We looked for a Debye temperature of 165 K, within 10 K, among 10 crystals that contain phosphorus. One candidate at a time was calculated with PET-OMAD-S in UPET.

The following table reports, for each candidate, the mean nearest-neighbour distance obtained in earlier calculations.

```
candidate          mean nearest-neighbour distance (Å)
Mg2Cd2P2BrCl (C2)                                 2.46
Al4SbAs2P (P-42m)                                 2.45
Ga6SbAs2P3 (P3m1)                                 2.40
LaAg2PS4 (C2/m)                                   2.56
Ba2PI (R-3m)                                      3.29
TaNb3Bi2P2 (Pmm2)                                 2.64
B4SbP3 (P-43m)                                    2.01
Zn2Si2AsP3 (C2)                                   2.29
Ga2InAs2P (P3m1)                                  2.44
La2PS (P4/mmm)                                    2.95
```

For crystals that contain phosphorus, earlier results indicate that the Debye temperature is mostly lower where the mean nearest-neighbour distance is larger. The choice of candidates follows this trend.

We started with Ga6SbAs2P3, which gave 319 K. Since the value was above the target, we chose a crystal with a larger mean nearest-neighbour distance. The choice was LaAg2PS4, at 2.56 Å, which gave 262 K. The last two results define a straight line that reaches the target at a mean nearest-neighbour distance of about 2.83 Å. The nearest remaining candidate, La2PS with 2.95 Å, gave 247 K. To lower the result, the next candidate needed a larger mean nearest-neighbour distance. Ba2PI, with 3.29 Å, gave 168 K. It is therefore the crystal that was looked for. The search required four runs.